Our target is a band gap of 3.026 eV, within 0.030 eV, among 13 crystals that contain antimony. The band gap is calculated one crystal at a time with PBE in GPAW. The geometries come from an earlier relaxation with PBEsol. Here are the candidates with their known mean atomic mass:

| candidate | mean atomic mass (u) |
|---|---|
| SrHfZn2Cd2Sb4 (P2/m) | 110.9 |
| AlGa2SbAs2 (C2) | 73.0 |
| Ga4SbP3 (P-43m) | 61.7 |
| AlGaB2Sb4 (Pmm2) | 75.7 |
| BaSrSb4O12 (P2/m) | 50.2 |
| AlSbP2 (Cm) | 52.7 |
| Cs2LiSbCl6 (P4/mmm) | 60.7 |
| Al3GaSb2As2 (Pmm2) | 68.0 |
| Ga2SbAs (Pmm2) | 84.0 |
| Ga4SbAs2P (Pmm2) | 72.7 |
| V2AgSb3 (P-4m2) | 95.8 |
| GaAlSb2 (Cm) | 85.1 |
| Bi3SbTe4Se2 (Cm) | 141.7 |

We can use a trend from earlier results. For crystals that contain antimony, the band gap is mostly smaller where the mean atomic mass is higher.

First up is AlGa2SbAs2, with a band gap of 0.599 eV.

Too low, so we move to a lower mean atomic mass and try BaSrSb4O12 (50.2 u), which gives 3.042 eV.

That is within the tolerance, so the search is over.